Calculations with WC in Quantum ESPRESSO are used to determine the strain along [0001] under uniaxial stress at which ZnSiN2 (P3m1) reaches a volume per atom of 10.466 Å³, allowing a deviation of 0.006 Å³. Calculations are available only at -1, -0.5, 0, +0.5 and +1 %, so the answer can be given only in terms of these settings.

Starting at 0 %, the first run returns 10.477 Å³.

It is established that stretching a crystal usually gives it more volume. As the value found up to this point is too high, the search continued at -1 %, where the calculation gave 10.418 Å³.

With the target lying between the values found at -1 % and 0 %, the search continues at -0.5 %, between these two settings, where the result is 10.447 Å³.

The search ends without a setting that meets the tolerance. The target of 10.466 Å³ lies between the results at the neighbouring settings -0.5 % and 0 %, yet neither comes close enough, the nearer being 0 % with 10.477 Å³. A straight line between the two results would reach the target at about -0.18 %.